This work finds, by PBEsol calculations with the unnamed code, the strain along [1-100] under uniaxial stress for which the uniaxial stress of SiC (R3m) equals 6.9 GPa to within 0.7 GPa. The accessible settings are limited to -1.5, -0.75, +0.75 and +1.5 %.

Initially, at +0.75 %, the value is 3.4 GPa. Physical reasoning sets the next step: more stretching needs more tensile stress. As the value is too low, the search continues at +1.5 % and obtains 6.8 GPa. This lies within the tolerance of the target, so the search ends after two runs.